### Finding a target effective hole mass among crystals of three elements

Question: which of 8 crystals of three elements has an effective hole mass of 0.26 mₑ, within 0.02 mₑ? Method: WC in SIESTA 5.4.2, one candidate per run. Below is the band gap for every candidate. These values were calculated earlier.

```
candidate,band gap (eV)
CsPbF3 (cubic perovskite),2.8
B5Sb4As (R3m),0.8
TlGeI3 (Cmcm),1.5
In6AsP5 (C222),0.4
ZrSiC2 (P3m1),0.8
ZrHf3Se8 (P1),0.6
HfTiO4 (P2_1/c),2.1
MgPbS2 (R3m),1.2
```

For crystals of three elements, the band gap and the effective hole mass mostly rise together. Earlier results show this. The choice of the next candidate follows it.

Starting with CsPbF3 gives 0.33 mₑ. This is too high. A crystal with a smaller band gap is next: HfTiO4, with 2.1 eV. It gives 2.52 mₑ. The run for HfTiO4 went the wrong way. The band gap evidently does not settle the outcome by itself. With the result too high, the search moves to ZrHf3Se8, whose band gap of 0.6 eV is smaller, and obtains 0.27 mₑ. That is close enough to 0.26 mₑ. This crystal is the one looked for.